The aim was to find the biaxial strain in the (001) plane at which the maximum zone-centre phonon frequency without LO shift of GeS2 (P4_2/nmc) reached 483 cm⁻¹, within 2 cm⁻¹. This was done with PBE+D3(BJ) calculations in VASP 6.6.1. The calculations were restricted to the settings -4.5, -3, -1.5 and 0 %, and no other values were accessible.

The first run, at 0 %, gave 450 cm⁻¹. Since the first run was at the limit of the range and gave too low a value, every remaining candidate lay on one side of it. The following run used -3 % and returned 471 cm⁻¹. A linear estimate from the last two runs put the target at about -4.7 %, so the next run was made at the nearest available setting, -4.5 %. It gave 482 cm⁻¹. This met the target: at -4.5 %, the result was 482 cm⁻¹.